This search concerns Zn4Si2GeSnN8 (P1) and its volume per atom. The target is 11.647 Å³, with a tolerance of 0.010 Å³. The setting to vary is the strain along [100] under uniaxial stress, and the runs use PBE in VASP. Calculations are available only at -3, -2, -1 and 0 %.

The first run is at −1 %. It gives 11.582 Å³. The last value was too low. It is known that stretching a crystal usually gives it more volume. We therefore try 0 %. With this setting the result is 11.648 Å³. This value is close enough to 11.647 Å³. The search ends after two runs. An interpolation between the runs puts exactly 11.647 Å³ at about −0.02 %.